Using VASP with PBE+D3(BJ), I went through 13 crystals of space group P3m1 one at a time to find one with a shear modulus of 27.61 GPa, within 0.80 GPa.

Earlier calculations give the volume per atom of every candidate, listed below.

| candidate | volume per atom (Å³) |
|---|---|
| Re2SeS3 | 17.39 |
| Ca2BrCl3 | 28.51 |
| Ag4I3Cl | 29.34 |
| Ge2Se3S | 21.55 |
| SiSeS | 19.29 |
| Zn2PI | 25.23 |
| Bi2Te2ICl | 34.79 |
| Be2AsI | 21.05 |
| Hf2SeS3 | 22.18 |
| GeSn3Se4S4 | 23.22 |
| Al4SeS3 | 22.15 |
| AlGaIn2Te4 | 32.42 |
| PtSnS4 | 20.49 |

Earlier results for crystals of space group P3m1 show that those with a larger volume per atom mostly have a lower shear modulus. That guides which candidate to try. Starting with Al4SeS3, the calculated shear modulus is 20.37 GPa. That's too low, so next is a crystal with a smaller volume per atom: Re2SeS3, at 17.39 Å³. It gives 30.10 GPa. A linear estimate from the two most recent results suggests a volume per atom of approximately 18.61 Å³. The nearest remaining candidate is SiSeS, with 19.29 Å³, which yields 31.65 GPa. Against the rule of thumb, SiSeS moved away from the target. Volume per atom is a guide, not the whole story. With the result above the target, we continue with Ge2Se3S, whose volume per atom is larger at 21.55 Å³. It gives 20.40 GPa. The last two results, joined by a straight line, point to a volume per atom of about 20.10 Å³. Among the candidates left, PtSnS4 is nearest, with 20.49 Å³, and gives 26.86 GPa. This result fits, so this crystal is the answer and the search ends.